We search among 10 crystals of space group R3m for one with an effective electron mass of 0.288 mₑ within 0.020 mₑ, computing one candidate after the other with AM05 in SIESTA. The calculations start from structures already relaxed with r2SCAN.

The table below lists the band gap for each candidate, taken from earlier calculations.

| candidate | band gap (eV) |
|---|---|
| Al4GaAsP4 | 1.358 |
| Sc3ZnGaCdO8 | 2.717 |
| Ti4PdPt3Si3Sn | 0.800 |
| Ti4PdPt3SiSn3 | 0.738 |
| AlGa4P5 | 1.556 |
| ZnAl3GaCdO8 | 2.954 |
| ZnGaIn3CdO8 | 1.265 |
| AlGaB2N4 | 2.614 |
| Ti2Pt2SiGe | 0.865 |
| Zn2Cd3Se2S3 | 0.893 |

Earlier results on crystals of space group R3m guide the search. In that group, crystals whose band gap is larger mostly have a smaller effective electron mass.

The first candidate is Sc3ZnGaCdO8, and its effective electron mass comes out as 0.315 mₑ. Since the value is too high, we choose ZnAl3GaCdO8, with a larger band gap of 2.954 eV, and obtain 0.296 mₑ. That matches the target 0.288 mₑ within the tolerance, and the search stops at this crystal after two runs.